Among 13 crystals of space group C2/m, we searched for one with a density of states near the Fermi level of 0.391 states/eV per atom, within 0.010 states/eV per atom, calculating the density of states near the Fermi level with WC in FLEUR for one candidate at a time. The calculations were carried out on structures relaxed with r2SCAN.

The previously known mean atomic mass of the candidates is tabulated below.

```
candidate  mean atomic mass (u)
Al3Cu4                       48
HfTa2W2C5                    97
TiTa2W2C5                    84
HfTiN2                       64
Pt2W3Si4                    117
Ru2Mo                        99
HfW3N4                       98
ZrHf2TiN4                    69
NbMoSi4                      50
Al5Ag                        40
Ti2SiGe                      49
HfMo3N4                      65
Al4CuRu                      45
```

For crystals of space group C2/m, earlier results indicated that the density of states near the Fermi level was mostly higher when the mean atomic mass was higher. The choice of candidates followed this trend.

The search started with Al3Cu4 and obtained 0.254 states/eV per atom. As the result was too low, ZrHf2TiN4 followed, with a higher mean atomic mass of 69 u. It gave 0.366 states/eV per atom. The result fell short of the target, so a candidate with a higher mean atomic mass was calculated next. For TiTa2W2C5, with 84 u, the result was 0.336 states/eV per atom. Against the expected tendency, TiTa2W2C5 gave a value further from the target. The mean atomic mass was therefore not the only factor, and the search went on. Since the value fell short of the target, the next candidate was chosen with a higher mean atomic mass. The calculation for HfTa2W2C5 (97 u) yielded 0.327 states/eV per atom. Contrary to the guiding tendency, the result for HfTa2W2C5 moved away from the target. Factors other than the mean atomic mass evidently played a role, and the search continued. To raise the result, we selected Ru2Mo, whose mean atomic mass of 99 u was higher, and obtained 0.840 states/eV per atom. As the result was too high, HfW3N4 followed, with a lower mean atomic mass of 98 u. It gave 0.392 states/eV per atom. The result met the target of 0.391 states/eV per atom within the tolerance, and this crystal was taken as the one sought.